For LiFeS2 (P-3m1), the question is what biaxial strain in the (001) plane gives a mean nearest-neighbour distance of 2.3201 Å, within 0.0020 Å. Runs at different settings were calculated in VASP with PBEsol. It should be kept in mind that runs are possible only at -1.5, 0, +1.5 and +3 %.

At 0 %, the first calculation gives 2.3338 Å.

The current result is too high. From physics it is known that stretching a crystal usually moves its atoms apart. Following this, the next run used -1.5 % and gave 2.3210 Å.

With this value inside the tolerance, the search is finished.